The aim is a density of 7.22 g/cm³ (tolerance 0.01 g/cm³) for TaIrS4 (Pmn2_1), to be reached by varying the biaxial strain in the (001) plane. Calculations use PET-MAD-S 1.6+D3(BJ) in UPET. Only the settings -0.8, 0, +0.8 and +1.6 % are admissible for the calculations.

The search begins at +1.6 %, with a result of 6.98 g/cm³. The value obtained so far is too low. It is known that stretching a crystal usually lowers its density, so the search moves to 0 % and obtains 7.14 g/cm³. The last two results, joined by a straight line, meet the target at roughly -0.80 %. At -0.8 %, the nearest setting, the calculation yields 7.22 g/cm³. This value falls inside the tolerance, which concludes the search.